## Selection of a crystal with a target net spin moment per atom from crystals of space group P4/mmm that contain aluminium

Calculations with PBEsol in FLEUR were performed for one candidate at a time, in order to identify among 10 crystals of space group P4/mmm that contain aluminium one whose net spin moment per atom is 0.324 μB, within 0.010 μB.

The following table gives the density of states near the Fermi level of the candidates, taken from earlier calculations.

```
candidate,DOS within 0.2 eV of the Fermi level (states/eV per atom)
Sc2AlCo,0.521
Ti2Al5Co,0.598
La2AlNiO6,0.099
Al4CoNiIr2,0.417
TiAl5AgMo,0.535
Al3Co2Ir,0.422
Al3CoCu2,0.335
MnAl2Ir,0.516
LaMnAl2,0.903
Al4CoNiRh2,0.519
```

The selection was guided by earlier results for crystals of space group P4/mmm that contain aluminium, in which a higher density of states near the Fermi level is mostly accompanied by a larger net spin moment per atom.

1. The calculation for Sc2AlCo, taken first, gave 0.131 μB.
2. As the value fell short of the target, LaMnAl2, whose density of states near the Fermi level is higher at 0.903 states/eV per atom, was calculated next and gave 0.329 μB.

This crystal was therefore identified as the one sought, after two runs.